Here we want to know what pressure brings the lattice parameter c of Ga2BP3 (Imm2) to 5.144 Å, within a tolerance of 0.010 Å. Each step is a calculation with r2SCAN using VASP. Before you choose, check which settings are available. The calculations exist only for 0, 5, 10 and 20 GPa.

Our first try is at 20 GPa, and it gives 4.992 Å. So far the value is too low. Since pressure usually shortens the lattice parameters, the next setting should lie on the side this points to, so we try 10 GPa. It gives 5.084 Å. Next, we draw a straight line through the last two points. It meets the target near 3.5 GPa, so we run at 5 GPa, the closest setting, and get 5.141 Å. This result is close enough to the target of 5.144 Å, and the search stops here after three runs.